Among 13 crystals that contain scandium, the task is to identify a crystal whose effective electron mass equals 0.274 mₑ within 0.030 mₑ. Each candidate in turn is calculated with SCAN in VASP. The geometries were taken from an earlier relaxation with PBE. For each candidate, the band gap is already known from earlier calculations. These values are listed below.

```
candidate	structure	band gap (eV)
ScInN2	P4/mmm	0.7
ScAl2GaIn2N6	Cm	1.8
ScInO3	R3c	3.2
Sr2ScTaO6	C2/m	3.8
YSc2N3	P-3m1	0.4
YScAl2O6	R32	4.5
ScAlGaInO6	Cm	3.1
ScGaF6	R-3	7.0
Sc2AlIn2N5	I4mm	0.6
Y3Sc3AlN7	R3m	0.5
ScAlSb2	R3m	1.1
Y2Sc3AlN6	Cm	0.7
Sc4GaIn2N7	Imm2	1.5
```

The choice was guided by a trend seen in earlier results for crystals that contain scandium, namely that a larger band gap mostly comes with a larger effective electron mass. As a starting point, YScAl2O6 is calculated, giving an effective electron mass of 3.106 mₑ. The value exceeds the target, and the search therefore moves to a smaller band gap. For YSc2N3, with a band gap of 0.4 eV, the result is 0.226 mₑ. By a linear estimate from the last two runs, the target lies at a band gap of about 0.5 eV. The calculation for the nearest remaining candidate, Y3Sc3AlN7 with 0.5 eV, gives 0.273 mₑ. Since this lies within the tolerance, the crystal in question is the one sought, and the search stops after three runs.